## Determination of the biaxial strain in the (0001) plane that yields a target volume per atom in AlInAsP (P3m1)

At which biaxial strain in the (0001) plane does the volume per atom of AlInAsP (P3m1) come to 23.337 Å³, within 0.040 Å³? This is determined from GFN1-xTB calculations carried out in tblite. Only the settings -2.4, -1.6, -0.8 and 0 % are accessible to the calculations.

The first run, at −1.6 %, gives 23.081 Å³. The current value is too low. It is known that stretching a crystal usually gives it more volume. The search therefore moves to 0 %, which yields 23.589 Å³. A linear estimate from the last two runs gives about −0.79 %. Since −0.8 % is the nearest available setting, it is used next, yielding 23.337 Å³. The target, 23.337 Å³, is thus reached within the tolerance after three runs.